This entry searches 8 crystals of two elements for one with a Young's modulus of 227 GPa, allowing 20 GPa. I calculate candidates in turn with revPBE, using ABINIT.

The mean nearest-neighbour distance of each candidate is known from earlier calculations and is listed below.

```
candidate	structure	mean nearest-neighbour distance (Å)
AlIr	CsCl type	2.6201
ZnTe	zinc blende	2.7042
MgO	rock salt	2.1443
SiC3	P-4m2	1.7015
MgSe	rock salt	2.7749
AlRh	CsCl type	2.6113
Si3C5	P-43m	1.7513
ZnSe	zinc blende	2.5067
```

Earlier results for crystals of two elements show that those with a larger mean nearest-neighbour distance mostly have a lower Young's modulus. This guides the choice of the next candidate.

ZnTe is calculated first and gives 54 GPa. Since the value is too low, a smaller mean nearest-neighbour distance is needed. MgO has 2.1443 Å and gives 262 GPa. The result is above the target. I turn to a crystal with a larger mean nearest-neighbour distance, AlRh (2.6113 Å), which gives 230 GPa. This is the crystal that was looked for, so the search ends here.